Biaxial strain in the (100) plane and the minimum direct gap of B3BiO6 (C2)

The biaxial strain in the (100) plane required for B3BiO6 (C2) to have a minimum direct gap of 5.524 eV, within a tolerance of 0.008 eV, is found through a series of HSE06 calculations in the unnamed code. The calculations start from structures that had already been relaxed with PBE. Calculations are available only at the settings 0, +0.75, +1.5 and +2.25 %.

The first run, at 0 %, gives 5.607 eV.
The value from the first run, made at the end of the available range, is too high. The search accordingly moves to the settings that remain on one side, beginning with +1.5 %, which gives 5.543 eV.
By a linear estimate through the last two points, the target lies at about +1.95 %. The next run therefore uses +2.25 % and gives 5.502 eV.
No available setting meets the target within the tolerance. The target of 5.524 eV lies between the results for the neighbouring settings +1.5 % and +2.25 %, but neither result is close enough. The nearest is +1.5 %, with 5.543 eV, and a linear interpolation between the two reaches the target at about +1.85 %.